A target band gap among crystals of space group I-4

Here we search among 15 crystals of space group I-4 for one with a band gap of 1.9 eV, within 0.2 eV. Each candidate is calculated in turn with r2SCAN in the unnamed plane-wave code.

The table below gives the formation energy for each candidate, as obtained in earlier calculations.

```
candidate    formation energy (eV/atom)
HfGe5N8                         -0.3102
Lu4GeSnTe2                      -0.6441
YV2AlO8                         -2.8644
HfTiGe2O8                       -2.6294
Ga2CdO4                         -1.7898
LiGeBO4                         -2.2595
BeCu2GeTe4                      -0.2064
Ca2SiGeN4                       -1.1130
Mg4BeSe5                        -1.3351
LiIn2AgS4                       -0.8745
CuAgHgSiTe4                     -0.1429
MnCuAgSnSe4                     -0.4729
GaAg2BSe4                       -0.3346
Zr2TiGeO8                       -3.1730
BAsO4                           -1.8269
```

Earlier results for crystals of space group I-4 show that those with a higher formation energy mostly have a smaller band gap, and we use this to guide the choice.

LiGeBO4 goes first, with a band gap of 5.5 eV. The result is above the target, so we pick a crystal with a higher formation energy. BeCu2GeTe4, at -0.2064 eV/atom, gives 0.2 eV. Going by a linear estimate through the last two results, the target lies at a formation energy near -0.8649 eV/atom. Among the remaining crystals, LiIn2AgS4 is closest with -0.8745 eV/atom, and it gives 1.7 eV. With this result inside the tolerance, the search has found its crystal after three runs.